The task is to find the strain along [110] under uniaxial stress at which ZrO2 (P4_2/nmc) has a density of 6.18 g/cm³, to within 0.01 g/cm³. The density is calculated with LDA in CP2K. Calculations can only be carried out at the following settings: 0, +1.2, +2.4 and +3.6 %.

A first run is made at 0 %, and it gives 6.33 g/cm³. The value so far is too high. Since stretching a crystal usually lowers its density, the next setting to try is +2.4 %, which gives 6.24 g/cm³. From a straight line through the two latest points, the target should be near +4.0 %. At +3.6 %, the nearest possible setting, we get 6.19 g/cm³. No more runs are needed, since this result is within the tolerance of the target.